# Search over thickness of a hydrogen-capped film with (110) faces for a set ionisation energy of C (diamond)

C (diamond): which thickness of a hydrogen-capped film with (110) faces gives an ionisation energy of 3.53 eV, to within 0.04 eV? Calculations with r2SCAN in VASP 6.6.1 should answer this. Before these runs the structures were relaxed with a different method, PBEsol. Calculations are limited to the settings 3.8, 5, 6.3 and 7.5 Å.

At 3.8 Å the result is 3.93 eV. An end setting was used first and its value is too high. Only one side is left to search, and 6.3 Å comes next, with 3.35 eV. The target lies between the results at 3.8 Å and 6.3 Å, so next run at 5 Å, between the two: 3.55 eV. That meets the target of 3.53 eV within tolerance. No further runs needed.